**Locating a crystal with a chosen band gap among crystals that contain chlorine**

The question here is which of 8 crystals that contain chlorine has a band gap of 5.251 eV to within 0.200 eV. We calculate the band gap candidate by candidate with PBEsol+D3(BJ), using VASP.

The mean atomic mass is already known for every candidate and is listed below.

```
candidate     structure  mean atomic mass (u)
ZnCdAsCl            R3m                    72
NaCl          rock salt                    29
Cs2Pb2Br3Cl3       R-3m                   103
CdCl2              R-3m                    61
KCdCClO3          P-6m2                    35
MgCl2         CdI2 type                    32
LaBi2ClO4        P4/mmm                    82
MgCl2          P6_3/mmc                    32
```

Earlier results for crystals that contain chlorine show that those with a higher mean atomic mass mostly have a smaller band gap, and we use this to guide the choice among them. Calculating MgCl2 (P6_3/mmc) first, we find a band gap of 3.579 eV. The result falls short of the target, which points to a lower mean atomic mass. We therefore take NaCl (29 u) and obtain 5.242 eV. That result lies within the tolerance, which makes this crystal the one sought. The search took two runs in total.